The aim is to find the pressure at which the density of SrAl2PbO6 (P4/mmm) equals 6.976 g/cm³ to within 0.010 g/cm³. Calculations were performed with PBEsol in VASP. The computed settings are restricted to 0, 1.5, 3 and 6 GPa.

The initial calculation at 6 GPa yields 7.125 g/cm³.

It is known that pressure raises the density. As the value so far is too high, the next run used 3 GPa and yielded 7.008 g/cm³.

A straight line through the last two runs reaches the target at about 2.2 GPa. The nearest available setting is 1.5 GPa, which gives 6.946 g/cm³.

The search ends without a setting within the tolerance. The target of 6.976 g/cm³ falls between the results at 1.5 GPa and 3 GPa, which are neighbours. Of these, 1.5 GPa comes closest with 6.946 g/cm³. A linear estimate puts the target at about 2.2 GPa.